# Finding the pressure that sets the lattice parameter c of SnPbSeO2 (I4mm)

For SnPbSeO2 (I4mm), the pressure is changed until the lattice parameter c is 12.242 Å, within 0.040 Å. All runs are done with PBEsol in VASP 6.6.1. Only the values 0, 3, 6 and 9 GPa can be sampled in the calculations.

At 6 GPa, the first run gives 12.042 Å. The value so far is too low. We know that pressure usually shortens the lattice parameters. The next run therefore used 3 GPa. It gave 12.247 Å. This result lies close enough to the target of 12.242 Å. The search stops after two runs. The runs, interpolated, place an exact 12.242 Å at about 3.07 GPa.